## Searching crystals that contain phosphorus for a chosen volume per atom

The question here is which of 12 crystals that contain phosphorus has a volume per atom of 17.99 Å³, within 0.40 Å³. The volume per atom is calculated one candidate at a time with PBE in the unnamed code.

The following table gives the mean atomic mass of all candidates, which is known beforehand.

```
candidate    structure  mean atomic mass (u)
ScIn3SbP        P4/mmm                    90
B5P               C2/m                    14
Sc4BP3              Pm                    35
NaVP            P4/mmm                    35
Cu3P2             R-3m                    51
Sn2P3            P-3m1                    66
BP              P6_122                    21
TiP        zinc blende                    39
Ga3As2P          I-4m2                    65
BP4             P4/mmm                    27
GaP4            P4/mmm                    39
Cd2P3             R-3c                    64
```

Among crystals that contain phosphorus, a higher mean atomic mass has mostly been found together with a larger volume per atom in earlier results, so this helped decide which candidate to try next. Starting with Cd2P3, the volume per atom comes out as 21.66 Å³. This is too high, so the next candidate has a lower mean atomic mass: TiP, with 39 u. It gives 21.41 Å³. Since the result is above the target, a crystal with a lower mean atomic mass is chosen next. This is BP4, whose mean atomic mass is 27 u, and it gives 17.92 Å³. Since this lies within the tolerance, this crystal is the one being searched for.